**Screening crystals that contain sulfur by refractive index at 589 nm**

Among 11 crystals that contain sulfur, I search for a refractive index at 589 nm of 1.9 within 0.1, using HSE06 in VASP 6.6.1 for one candidate after another. I list below the band gap of each candidate, as known from earlier calculations.

```
candidate   structure  band gap (eV)
Al2TeSeS           Cc            3.5
ScInAg2S4        P2/m            2.0
AlGaTeSeS          Cc            2.8
Be4SO3           Imma            5.5
CaAg2S2         P-3m1            1.9
Sc2CuAgS4      P222_1            2.4
CuBSeS            P-4            2.6
CuSiPS            R3m            1.0
Mg5HgSe2S4       P3m1            2.2
ScCuS2          I-42d            2.3
CuSiBiS           R3m            0.9
```

My choice was guided by earlier results for crystals that contain sulfur. In these, a larger band gap mostly comes with a lower refractive index at 589 nm.

CuBSeS comes first, and its refractive index at 589 nm is 2.7.

Since the value is above the target, I choose Be4SO3, whose band gap is larger at 5.5 eV. Its result is 1.9.

With this result, the search is complete. This is the crystal I was after.